### How the biaxial strain in the (001) plane controls the mean nearest-neighbour distance of Sn (diamond)

Calculations with MACE-MPA-0 in MACE are used to find a biaxial strain in the (001) plane for Sn (diamond). At that setting, the mean nearest-neighbour distance should equal 2.8749 Å within 0.0020 Å. Runs are possible at -3, -1.5, 0, +1.5 and +3 %, and at no other setting.

A first calculation at 0 % yields 2.8542 Å.

The current value is too low. We recall that stretching a crystal usually moves its atoms apart. This points to +3 % as the next setting, and the calculation gives 2.8749 Å. This is within the tolerance. No further run is needed.